Finding a crystal with a chosen mean nearest-neighbour distance among crystals that contain silicon

Which of 13 crystals that contain silicon has a mean nearest-neighbour distance of 2.2114 Å, within 0.0300 Å? We calculate the mean nearest-neighbour distance for one candidate at a time. Each run uses PET-OMAD-S in UPET.

For all candidates, the mean atomic mass is known in advance. It is listed below.

| candidate | structure | mean atomic mass (u) |
|---|---|---|
| SiGe4SnC6 | Cm | 42 |
| NbMoSi | Fmmm | 72 |
| SiGe3 | P-4m2 | 61 |
| SiGe2Pb | Cm | 95 |
| Ni8Si7Ge | Cm | 46 |
| Mg2SiSnN4 | I-4 | 31 |
| ZnSiO3 | R-3 | 28 |
| Si5PbN8 | Pm | 33 |
| NbNiSi | half-Heusler | 60 |
| SiGe2SnN4 | I-4 | 44 |
| Li2Al2SiGe | P-4m2 | 28 |
| CuSiAsS | R3m | 50 |
| W2Si3 | I4/mmm | 90 |

The choice is guided by earlier results for crystals that contain silicon. In those, the mean atomic mass and the mean nearest-neighbour distance mostly increase together. A higher mean atomic mass therefore points to a larger mean nearest-neighbour distance.

NbNiSi is calculated first. Its mean nearest-neighbour distance is 2.4309 Å.

The result is above the target. The next candidate should have a lower mean atomic mass. We take SiGe2SnN4, whose mean atomic mass is 44 u. It gives 1.9341 Å.

The last two results give a linear estimate. The target should lie at a mean atomic mass of about 53 u. Among those left, CuSiAsS is closest at 50 u. It yields 2.2142 Å.

The result is close enough to the target. This crystal is the answer.